## Determination of the biaxial strain in the (001) plane at which MgO (rock salt) attains a specified band gap

This record addresses the following question: at which biaxial strain in the (001) plane does the band gap of MgO (rock salt) reach 7.85 eV, within 0.02 eV? The answer is determined by calculations with GLLB-SC in GPAW 26.7.0. All calculations start from structures previously relaxed with PBEsol. Calculations are available only at the following settings: 0, +0.8, +1.6 and +2.4 %.

A first calculation at 0 % gives 8.28 eV. The search began at the end of the range of settings. That result exceeded the target, which leaves settings in only one direction. Accordingly, +0.8 % followed, with a result of 8.13 eV. A straight line through the last two runs reaches the target at about +2.29 %. The nearest available setting is +2.4 %, which gives 7.86 eV. The result is close enough to 7.85 eV, so no further runs are needed. The search took three runs.